This section looks for a surface energy of 0.9 J/m², within 0.1 J/m², among 14 films with (10-11) faces. We compute the surface energy of each candidate separately, with PBE in GPAW. For each candidate, the mean nearest-neighbour distance is known from earlier work. The table collects these results.

| candidate | crystal structure | film | mean nearest-neighbour distance (Å) |
|---|---|---|---|
| ZnSnO3(10-11) | R-3 | 8.9 Å | 2.0037 |
| TiO2(10-11) | P3_121 | 3.9 Å | 1.8818 |
| Zn(10-11) | hcp | 8.3 Å | 2.6222 |
| In2S3(10-11) | R-3c | 11.0 Å | 2.5131 |
| In(10-11) | R-3m | 14.4 Å | 3.2504 |
| Sc2O3(10-11) | R-3c | 4.4 Å | 1.9992 |
| SrAg4As2(10-11) | R-3m | 11.8 Å | 2.7144 |
| Al2O3(10-11) | R-3c | 7.9 Å | 1.7906 |
| Te(10-11) | P3_121 | 9.5 Å | 2.8738 |
| MgSiO3(10-11) | R-3 | 7.9 Å | 1.7881 |
| B6P(10-11) | R-3m | 9.5 Å | 1.7560 |
| BaCd2As2(10-11) | P-3m1 | 3.5 Å | 2.8087 |
| BaCd2Sb2(10-11) | P-3m1 | 3.7 Å | 2.9813 |
| Cu(10-11) | hcp | 7.9 Å | 2.5368 |

The choice follows a trend seen in earlier results for films with (10-11) faces. Those with a larger mean nearest-neighbour distance mostly have a lower surface energy. For MgSiO3(10-11), the first candidate, the surface energy is 1.6 J/m². The value exceeds the target. A larger mean nearest-neighbour distance is called for. ZnSnO3(10-11) has 2.0037 Å and gives 1.5 J/m². This is too high. So a crystal with a larger mean nearest-neighbour distance is next: Cu(10-11), with a mean nearest-neighbour distance of 2.5368 Å. It gives 1.4 J/m². Since the result is too high, BaCd2As2(10-11) comes next. Its mean nearest-neighbour distance of 2.8087 Å is larger. The calculation gives 0.4 J/m². By a straight line through the last two results, the target needs a mean nearest-neighbour distance of about 2.6727 Å. We pick SrAg4As2(10-11), whose mean nearest-neighbour distance of 2.7144 Å is closest. It gives 0.9 J/m². This meets the target of 0.9 J/m², so the search ends here.